At which strain along [0001] under uniaxial stress does the minimum direct gap of TiSiC2 (R3m) reach 1.387 eV, within 0.004 eV? Calculations with PBEsol in Quantum ESPRESSO 7.5 are used to find out. For the record, PBE was used to relax the crystal structures before these values were calculated. Runs can be done only at -2, -1, 0, +1 and +2 %, and at no other settings.

We start at -1 %, which gives 1.378 eV. That is below the target, and a single run does not show which way to move, so a second run is made at -2 %. It gives 1.400 eV. None of the available settings works. Results for -2 % and -1 % lie on either side of 1.387 eV, and there is no setting in between. Of the two, -1 % is closer at 1.378 eV, and a straight-line estimate reaches 1.387 eV at about -1.4 %.